Among 10 crystals of four elements, we look for a band gap of 0.879 eV, within 0.070 eV. One candidate at a time, SCAN calculations in VASP 6.6.1 give the band gap. The crystal structures used here are relaxed beforehand with r2SCAN. For each candidate we already know the mean atomic mass, as listed below.

<table>
<tr><th>candidate</th><th>mean atomic mass (u)</th></tr>
<tr><td>Y2Sc2GaN5 (C2/m)</td><td>41</td></tr>
<tr><td>ZrHfMoN3 (I4mm)</td><td>68</td></tr>
<tr><td>Ga4In3Sb2As5 (R3m)</td><td>89</td></tr>
<tr><td>YSc2Al2N5 (C2/m)</td><td>30</td></tr>
<tr><td>Al2CdS2O2 (Imma)</td><td>37</td></tr>
<tr><td>InCuAu2Bi (P3m1)</td><td>156</td></tr>
<tr><td>Cd3TeSeS (Cm)</td><td>96</td></tr>
<tr><td>Pb5TeSe2S2 (I-4m2)</td><td>139</td></tr>
<tr><td>ZrNb2CN2 (P3m1)</td><td>53</td></tr>
<tr><td>ZrHfSi2O8 (Amm2)</td><td>38</td></tr>
</table>

Earlier results for crystals of four elements show that those with a higher mean atomic mass mostly have a smaller band gap. We use this to guide the choice. First comes Al2CdS2O2, with a result of 1.640 eV. Too high, so we pick ZrHfMoN3, with a higher mean atomic mass of 68 u, and get 0.000 eV. Fitting a straight line to the last two results gives about 51 u for the mean atomic mass. The closest candidate left is ZrNb2CN2 (53 u), which yields 0.000 eV. We need a higher result, so we take ZrHfSi2O8, with a lower mean atomic mass of 38 u. The calculation gives 3.498 eV. From the last two points, a straight line gave about 49 u for the mean atomic mass at the target. Y2Sc2GaN5, with 41 u, was nearest among those left and gave 0.933 eV. This is the crystal we look for, and no further candidates are needed.